## Screening of crystals of three elements for a target elastic constant C12

The task is to find which of 13 crystals of three elements has an elastic constant C12 of 189 GPa, within 8 GPa. Single-candidate runs with SevenNet-l3i5 in SevenNet 0.13.0 are used. The candidates and their volume per atom, taken from earlier calculations:

```
candidate         structure  volume per atom (Å³)
GeSnN2                 R-3m                  12.9
Hf2NiRu             Heusler                  16.7
YPO4               I4_1/amd                  12.3
Ti3InN4               Pm-3m                  10.5
FeW3B8                 P3m1                   9.0
Hf3Si3N8                 R3                  11.7
Al6CuW               P4/mmm                  14.7
LaFeS3     cubic perovskite                  18.5
Zr2CO                  R-3m                  12.9
In2TeO2              I4/mmm                  17.4
Cr3NiBi4              P-3m1                  23.0
HfTaF6                Fm-3m                  18.2
VNiSi          half-Heusler                  13.7
```

The selection uses a trend seen in earlier results for crystals of three elements: a larger volume per atom mostly comes with a lower elastic constant C12.

First, In2TeO2 is calculated, giving 92 GPa. Below target, so the next choice is Hf3Si3N8, with a smaller volume per atom of 11.7 Å³. It yields 105 GPa. This is too low, so a crystal with a smaller volume per atom is next: FeW3B8, with a volume per atom of 9.0 Å³. It gives 249 GPa. By a linear estimate, the target corresponds to a volume per atom of roughly 10.1 Å³. Of those left, Ti3InN4, at 10.5 Å³, is the closest and yields 184 GPa. This crystal satisfies the tolerance for the target value 189 GPa, which ends the search after four runs.